At which pressure does the density of Cd3Te2Se (I-4m2) reach 5.855 g/cm³, within 0.030 g/cm³? Calculations with bond-order in LAMMPS answer this. Calculations can be run at 0, 1.5, 3 and 4.5 GPa and at no other settings.

A first run at 4.5 GPa yields 6.477 g/cm³. The current value is too high. Since pressure raises the density, the next run uses 1.5 GPa, which gives 6.054 g/cm³.

A straight line through the last two runs reaches the target at about 0.1 GPa. The nearest available setting, 0 GPa, gives 5.857 g/cm³. This meets the target 5.855 g/cm³ within the tolerance. The search ends here, after three runs.